The task is to find a crystal with a formation energy of -0.6052 eV/atom, within 0.1000 eV/atom, among 15 crystals that contain barium. The formation energy of each candidate is computed separately with PBEsol in GPAW.

The table lists the known mean atomic mass of every candidate.

| candidate | structure | mean atomic mass (u) |
|---|---|---|
| BaSrCa2F8 | P2/m | 38.09 |
| BaCdCl2F2 | R-3m | 59.77 |
| BaBr2 | Pnma | 99.05 |
| BaInBi | I4_1md | 153.71 |
| BaLi3GaTe4 | P-43m | 82.03 |
| Ba2ZrNbO6 | P4/mmm | 55.48 |
| BaIn2AgIr | I4mm | 133.41 |
| BaNaCeAsO6 | F-43m | 47.14 |
| BaSrZrGeO6 | F-43m | 48.48 |
| BaY2CoO5 | Immm | 50.45 |
| Ba2SrTi3O9 | Cmmm | 43.32 |
| BaGe3 | P6_3/mmc | 88.81 |
| Ba3TiSn2O9 | P4/mmm | 56.08 |
| BaSrZrPbO6 | F-43m | 61.94 |
| BaSrTi2O6 | Imm2 | 41.67 |

The choice is guided by a trend seen in earlier results for crystals that contain barium: a higher mean atomic mass mostly comes with a higher formation energy. For BaSrCa2F8, the first candidate, the calculation gives -3.8805 eV/atom. The result is below target, so a higher mean atomic mass is called for. BaIn2AgIr has 133.41 u and comes out at -0.2057 eV/atom. This result is too high. A crystal with a lower mean atomic mass is tried next. That is BaGe3, with a mean atomic mass of 88.81 u. It gives -0.4292 eV/atom. A linear estimate based on the last two runs points to a mean atomic mass of about 53.69 u. Ba2ZrNbO6, at 55.48 u, is the nearest remaining choice and gives -3.1526 eV/atom. Linear estimate from the last two points: a mean atomic mass of about 86.66 u. The closest remaining candidate is BaLi3GaTe4, at 82.03 u, which gives -0.6801 eV/atom. Since this agrees with the target -0.6052 eV/atom, the crystal sought has been found.